Calculations with optB88-vdW in CP2K are used to track down the biaxial strain in the (0001) plane at which the effective hole mass of GaAlN2 (P3m1) comes to 1.44 mₑ, allowing a margin of 0.04 mₑ. Because runs can only be performed at -2.4, -1.2, 0 and +1.2 %, the question comes down to choosing among these settings.

Starting at 0 %, the calculation returns 0.62 mₑ. This result is below the target, and one run alone cannot show which way the setting should move, so the next run is made at −2.4 %, giving 0.57 mₑ.

The step took the value further from the target. Trying the other side, at +1.2 %, gives 1.43 mₑ. That falls inside the tolerance, which brings the search to a close.